The aim is to find, among 10 crystals of space group P-4m2, one with a heat capacity at 300 K of 24.3 J/(K·mol of atoms), within 0.3 J/(K·mol of atoms). Candidates are calculated one by one with PBEsol in VASP 6.6.1. The volume per atom of every candidate is known from earlier calculations:

```json
[
  {"candidate": "InAlSb2", "volume per atom (Å³)": 31.8},
  {"candidate": "B2SbP", "volume per atom (Å³)": 14.5},
  {"candidate": "GaInSb2", "volume per atom (Å³)": 31.6},
  {"candidate": "SiGe2Sn", "volume per atom (Å³)": 24.6},
  {"candidate": "Ga4AsP3", "volume per atom (Å³)": 20.7},
  {"candidate": "In4AsP3", "volume per atom (Å³)": 26.1},
  {"candidate": "GeSiC2", "volume per atom (Å³)": 11.1},
  {"candidate": "CuAgI2", "volume per atom (Å³)": 29.7},
  {"candidate": "Al4AsP3", "volume per atom (Å³)": 21.1},
  {"candidate": "ZnCdTe2", "volume per atom (Å³)": 31.0}
]
```

The choice draws on earlier results for crystals of space group P-4m2: there, a larger volume per atom usually comes with a higher heat capacity at 300 K. The search starts with B2SbP, which gives 17.1 J/(K·mol of atoms). This is too low, so the next candidate has a larger volume per atom: ZnCdTe2, at 31.0 Å³. It gives 24.3 J/(K·mol of atoms). This crystal is the one sought, and the search ends.